Matching a desired ionisation energy within films that contain tin

An ionisation energy of 6.3 eV, within 0.1 eV, was sought among 14 films that contain tin by calculating one candidate at a time with LDA in VASP 6.6.1. The geometries were taken from an earlier relaxation with PBE. The following table gives the band gap of the candidates, taken from earlier calculations.

```
candidate,crystal structure,film,band gap (eV)
GeSnO4(010),Cmmm,13.3 Å,0.786
Sn3N4(0001),P6_3/m,3.5 Å,1.088
SnPbTeS(11-20),R3m,11.0 Å,0.476
Si2GeSn(11-20),P3m1,"6.2 Å, H-capped",1.869
SiGeSn(010),Cm,"8.4 Å, H-capped",1.049
SnPb4S5(100),I4/mmm,8.5 Å,1.085
Mg2Sn2As3(11-20),R3m,8.1 Å,0.384
CsKSnCl6(110),F-43m,14.9 Å,2.473
Ba2Sn(010),Pnma,11.4 Å,0.182
SnO2(100),I-4,10.0 Å,1.731
BeSnAs2(11-20),R3m,4.0 Å,0.757
Cs2SnI6(111),Fm-3m,7.0 Å,0.594
GeSnH(110),–,"9 Å, H-capped, H at the surface",0.465
Ge4SnTe4S(010),Cm,4.2 Å,0.807
```

Among films that contain tin, a larger band gap has been found in earlier results to go mostly with a higher ionisation energy, and the choice of candidates was guided accordingly. The calculation for CsKSnCl6(110), taken first, gave 7.4 eV. The target having been exceeded, SnO2(100) was chosen for its smaller band gap of 1.731 eV. Its calculation gave 8.3 eV. The calculation for SnO2(100) contradicted the rule of thumb by moving away from the target. Other factors besides the band gap are therefore involved, and the search was continued. As the value exceeded the target, Ge4SnTe4S(010), whose band gap is smaller at 0.807 eV, was calculated next and gave 5.0 eV. The two most recent results, joined by a straight line, point to a band gap of roughly 1.171 eV. Sn3N4(0001), with 1.088 eV, is the nearest remaining candidate, and its calculation gave 6.4 eV. With this, the sought crystal was found after four runs in total.